### Setting the minimum direct gap of GaP (zinc blende) by varying the biaxial strain in the (001) plane

At which biaxial strain in the (001) plane does the minimum direct gap of GaP (zinc blende) reach 2.86 eV, within 0.02 eV? Runs with G0W0@PBE in VASP answer this. The calculations start from structures already relaxed with PBEsol. The choice is limited to -2.4, -1.2, 0, +1.2 and +2.4 %, since calculations are possible at these settings and at no others.

At 0 %, the first calculation gives 2.79 eV. Since the result is too low and a single run says nothing about direction, -2.4 % is tried next. The result is 2.92 eV.

By a straight line through the last two runs, the target lies at about -1.3 %. Taking the nearest setting, -1.2 %, the result is 2.86 eV. That result is within the tolerance, and the search stops after three runs.